Sought is a crystal among 9 bismuth-doped crystals whose change in volume per atom lies within 0.20 % of 8.22 %. Calculations use PBE in CP2K 2026.2, one candidate after another. Given data: the distance to the site's neighbours of every candidate, taken from earlier calculations.

```
candidate  crystal structure                      defect  mean distance to neighbours (Å)
PdSe2                   Pa-3  Bi-doped, cell of 24 atoms                             2.76
SrTiO3      cubic perovskite  Bi-doped, cell of 40 atoms                             2.76
OsSe2                   Pa-3  Bi-doped, cell of 24 atoms                             2.66
GeO2                P4_2/mnm  Bi-doped, cell of 24 atoms                             2.16
SnPb2O4             P4_2/mbc  Bi-doped, cell of 28 atoms                             2.29
LuSc2F9                 Cmmm  Bi-doped, cell of 24 atoms                             2.27
SnSe2               I4_1/amd  Bi-doped, cell of 24 atoms                             2.91
Si2GeSn                  R3m  Bi-doped, cell of 28 atoms                             2.72
Si3Ge5                 P-43m  Bi-doped, cell of 32 atoms                             2.73
```

Earlier results for bismuth-doped crystals show that those with a larger distance to the site's neighbours mostly have a smaller change in volume per atom. This guides the choice of the next candidate.

For Bi-doped SrTiO3, the first candidate, the calculation gives 0.09 %.

That is too low, so a crystal with a smaller distance to the site's neighbours comes next: Bi-doped LuSc2F9, with a distance to the site's neighbours of 2.27 Å. It gives 6.67 %.

The result lies below the target, so Bi-doped GeO2, whose distance to the site's neighbours is smaller at 2.16 Å, is tried. It gives 8.10 %.

This is the crystal that was looked for, so the search ends here.